**Screening films with (100) faces that contain oxygen for a target electron affinity**

Goal: one of 12 films with (100) faces that contain oxygen with an electron affinity of 2.60 eV, within 0.09 eV. Candidates are calculated singly with r2SCAN in the unnamed code.

For each candidate, the mean nearest-neighbour distance from earlier calculations is:

| candidate | crystal structure | film | mean nearest-neighbour distance (Å) |
|---|---|---|---|
| Li3SbO4(100) | I4/mmm | 10.4 Å | 1.9716 |
| SrBiIO2(100) | Cmcm | 5.9 Å | 2.4487 |
| SiGeN2O(100) | P2_1 | 4.8 Å | 1.6476 |
| SrHfO3(100) | Pnma | 8.7 Å | 2.1054 |
| Sr2Ca2BiSbO(100) | I4mm | 9.5 Å | 2.7284 |
| GaCuO2(100) | Pna2_1 | 13.3 Å | 1.8531 |
| GeO2(100) | rutile | 4.4 Å | 1.8097 |
| ThAgPO(100) | P4/nmm | 7.9 Å | 2.4116 |
| NbAlO4(100) | P2_1 | 9.7 Å | 1.8609 |
| Mg2SnO4(100) | Pbam | 13.0 Å | 1.9945 |
| ThSO(100) | P4/nmm | 5.9 Å | 2.4741 |
| Sr2GaSbO6(100) | I4/m | 5.5 Å | 1.9914 |

The choice follows what earlier results show for films with (100) faces that contain oxygen, namely that the electron affinity tends to fall as the mean nearest-neighbour distance rises. The search begins with Mg2SnO4(100). Its electron affinity is 4.45 eV. That is too high, so I take a crystal with a larger mean nearest-neighbour distance next: ThSO(100), whose mean nearest-neighbour distance is 2.4741 Å. It gives 2.63 eV. The result lies within the tolerance, so this crystal is the one sought.